Search across 9 point defects in crystals that contain nitrogen. Target defect formation energy: 4.753 eV ± 0.200 eV. Each candidate is run with MACE-MPA-0 in MACE.

For each candidate, outward shift of the neighbours is already known from earlier calculations:

\begin{tabular}{lrrr}
\hline
candidate & crystal structure & defect & mean outward shift of neighbours (Å) \\
\hline
ScGaN2 & Pmmn & N-on-Ga antisite, cell of 32 atoms & 0.046 \\
Zr2Hf2C3N & R-3m & N vacancy, cell of 31 atoms & 0.052 \\
HfTi6N7 & C2/m & Ti vacancy (site 2 of 3), cell of 27 atoms & 0.063 \\
YIn2N3 & P-3m1 & N vacancy (next to 6 In), cell of 23 atoms & 0.023 \\
MnFe7N2 & P4/mmm & Fe-on-N antisite, cell of 40 atoms & 0.165 \\
YSc2InN4 & R3m & N vacancy (next to 3 In and 3 Y), cell of 31 atoms & 0.021 \\
ScAlIn2N4 & Cmmm & N vacancy (next to 1 Al, 4 In and 1 Sc), cell of 31 atoms & 0.000 \\
YSc2GaN4 & Pmmm & Sc vacancy, cell of 31 atoms & 0.134 \\
VAlHN2 & P-6m2 & V vacancy, +2\% biaxial strain in the (0001) plane, cell of 34 atoms & 0.376 \\
\hline
\end{tabular}

The choice follows a trend seen before in point defects in crystals that contain nitrogen. A larger outward shift of the neighbours there mostly means a higher defect formation energy.

1. The first crystal calculated is the N vacancy in YIn2N3, with a defect formation energy of 0.815 eV.
2. Result too low. Next candidate the Fe-on-N antisite in MnFe7N2, outward shift of the neighbours 0.165 Å, larger than before. Result 5.471 eV.
3. Line through the last two results: outward shift of the neighbours ≈ 0.143 Å. Nearest candidate left is the Sc vacancy in YSc2GaN4 at 0.134 Å. It gives 7.086 eV.
4. Against expectation, the Sc vacancy in YSc2GaN4 lands further from the target. So outward shift of the neighbours is not the only factor. Result too high. Next candidate the N-on-Ga antisite in ScGaN2, outward shift of the neighbours 0.046 Å, smaller than before. Result 4.662 eV.

Target met. This crystal ends the search after four runs.